Search over strain along [0001] under uniaxial stress for a target transverse strain in Mg2Ti3O8 (P6_3mc)

For Mg2Ti3O8 (P6_3mc) we set out to find the strain along [0001] under uniaxial stress at which its transverse strain reaches −0.28 %, within 0.03 %, by calculation with PBEsol in VASP. Only the settings -1.5, -0.75, +0.75 and +1.5 % were available for runs, and no values between them have been computed.

A first run at +0.75 % yielded −0.14 %. Since a crystal that is stretched in one direction usually shrinks across it, and the value found so far was too high, the search shifted to +1.5 %, where the result was −0.27 %. Since this is within the tolerance, the search was complete.